Calculations with HSE06 in the unnamed code are used to find which of 11 chlorine-doped crystals that contain oxygen has a change in volume per atom of 3.913 % to within 0.060 %, treating one candidate at a time.

The following table gives, for each candidate, the distance to the site's neighbours taken from earlier calculations.

| candidate | crystal structure | defect | mean distance to neighbours (Å) |
|---|---|---|---|
| La2CuO4 | I4/mmm | Cl-doped, cell of 35 atoms | 2.6900 |
| KNbO3 | Amm2 | Cl-doped, cell of 40 atoms | 2.5261 |
| Zr4O | R-3 | Cl-doped, cell of 30 atoms | 2.4493 |
| Sr2RuO4 | I4/mmm | Cl-doped, cell of 35 atoms | 2.4287 |
| BaLa2PdO5 | P4/mbm | Cl-doped, cell of 36 atoms | 2.3314 |
| Ba2LaRuO6 | P-1 | Cl-doped, cell of 40 atoms | 2.4129 |
| Ba3TiTa2O9 | P-3m1 | Cl-doped, cell of 45 atoms | 2.4027 |
| SrTiO3 | I4/mcm | Cl-doped, cell of 40 atoms | 2.3039 |
| BaRuO3 | P6_3/mmc | Cl-doped, cell of 30 atoms | 2.3249 |
| CaTiGeO5 | C2/c | Cl-doped, cell of 32 atoms | 2.1765 |
| Ba3SrTa2O9 | P6_3/m | Cl-doped, cell of 30 atoms | 3.0650 |

The choice of the next candidate is guided by earlier results for chlorine-doped crystals that contain oxygen, in which a larger distance to the site's neighbours is mostly accompanied by a smaller change in volume per atom.

The first crystal taken up is Cl-doped Ba3TiTa2O9, and its change in volume per atom is found to be 2.793 %. This is below the target, so a crystal with a smaller distance to the site's neighbours is taken next. The choice is Cl-doped CaTiGeO5, whose distance to the site's neighbours is 2.1765 Å, and it gives 3.948 %. This crystal is therefore the one sought, and the search ends here.